**The pressure at which Ti3VW2N6 (Amm2) reaches a target lattice parameter c**

We ask at which pressure the lattice parameter c of Ti3VW2N6 (Amm2) reaches 14.9365 Å, within 0.0050 Å. We answer this with PET-OMat-S calculations in UPET 0.3.1. Calculations are available only at 0, 2, 4 and 6 GPa.

We start at 0 GPa. This gives 14.9687 Å. The current result is too high. It is known that pressure usually shortens the lattice parameters. This points to 4 GPa, which yields 14.9002 Å. We draw a straight line through the last two results. It reaches the target at about 1.9 GPa. At 2 GPa, the nearest option, we obtain 14.9339 Å. The search is complete after three runs, as this result lies within the tolerance.